# Search over biaxial strain in the (110) plane for a set in-plane stress of Li2La2Ti3O10 (I4/mmm)

At what biaxial strain in the (110) plane does the in-plane stress of Li2La2Ti3O10 (I4/mmm) reach −2.311 GPa, within 0.500 GPa? To be settled by PET-OMat-S calculations in UPET. We are restricted to -2, -1, +1 and +2 %. Any other setting cannot be run.

Run 1, at +2 %, gives 4.407 GPa. +1 % next, because the value is too high and more stretching needs more tensile stress. Result: 2.255 GPa. The last two runs, joined by a straight line, meet the target at roughly −1.1 %. Using −1 %, the nearest available, gives −2.257 GPa. That meets the target of −2.311 GPa within tolerance. No further runs needed.